## Finding the biaxial strain in the (001) plane that gives ScAlO3 (Pnma) its wanted maximum zone-centre phonon frequency without LO shift

This search asks at which biaxial strain in the (001) plane ScAlO3 (Pnma) reaches a maximum zone-centre phonon frequency without LO shift of 675.8 cm⁻¹, within 3.0 cm⁻¹. Quantum ESPRESSO with PBE supplies the values. Only the settings -2.4, -1.2, 0, +1.2 and +2.4 % are available for a run, and the search stays within them.

A first run at -1.2 % returns 713.9 cm⁻¹.

Too high, and with only one run we cannot yet choose a direction. At +1.2 %, the second run yields 677.5 cm⁻¹.

That is close enough to the target of 675.8 cm⁻¹, and the search ends here.